### Tuning the band gap of Se (P3_221) by strain along [11-20] under uniaxial stress

The strain along [11-20] under uniaxial stress giving Se (P3_221) a band gap of 1.06 eV (within 0.01 eV) is sought. Each run uses HSE06@PBE in GPAW. Structures relaxed beforehand with PBE+D3(BJ). Runs are available only at -1.5, 0, +1.5 and +3 %.

The first calculation, at 0 %, gives 1.00 eV. Value too low. Probe at +3 % to find the direction: 1.13 eV. A line through the last two results gives about +1.4 %. Nearest setting is +1.5 %, result 1.06 eV. This is within the tolerance around the target of 1.06 eV, so the search ends here after three runs.